Selecting a crystal by surface energy from a set of films that contain indium

In this exercise we search among 11 films that contain indium for one whose surface energy is 0.86 J/m² within 0.02 J/m². Each candidate is calculated in turn with PBEsol in the unnamed plane-wave code. For each candidate, the mean nearest-neighbour distance has been calculated before, and we gather these values in the table below.

```
candidate	crystal structure	film	mean nearest-neighbour distance (Å)
In5As4P(100)	I-4	4.8 Å	2.6037
GaIn2AsN2(010)	Imm2	5.6 Å	2.1335
Ga5InP6(010)	Cm	11.7 Å	2.3525
ZnInAsSe(11-20)	R3m	16.7 Å	2.4733
Ga3InSbAs3(010)	Cm	4.2 Å	2.4566
In5Sn(10-10)	R32	9.9 Å	3.1253
Al2InAsP2(11-20)	P3m1	10.0 Å	2.3891
ScInO3(11-20)	R3c	10.8 Å	2.0446
In2SbAs(11-20)	R3m	11.2 Å	2.6928
AlIn4Sb2P3(010)	R3m	4.3 Å	2.4996
GaInO3(100)	C2/m	19.1 Å	1.9051
```

For films that contain indium, earlier results indicate that mean nearest-neighbour distance and surface energy mostly run against each other. A larger mean nearest-neighbour distance tends to mean a smaller value of surface energy, and we let this steer the search.

1. For ZnInAsSe(11-20), our first candidate, the result is 0.43 J/m².
2. Since the result is too low, we choose ScInO3(11-20), whose mean nearest-neighbour distance of 2.0446 Å is smaller. The calculation gives 1.42 J/m².
3. A straight line through the last two results puts the target at a mean nearest-neighbour distance of about 2.2871 Å. Of the candidates left, Ga5InP6(010) comes nearest with 2.3525 Å, and it gives 0.85 J/m².

With this result the search ends, since the crystal matches the target of 0.86 J/m².